The question addressed by these Stillinger-Weber calculations in LAMMPS is at which pressure the volume per atom of Cd3Te2Se (Imm2) equals 30.54 Å³, within a tolerance of 0.20 Å³. Only the settings 0, 2, 4 and 8 GPa were available for the runs.

The search begins at 0 GPa, with a result of 31.76 Å³. At this point the result is too high. It is known that pressure lowers the volume per atom. This points the search toward 2 GPa, where the value is 30.48 Å³. The value is close enough to the target, and the search ends after two runs.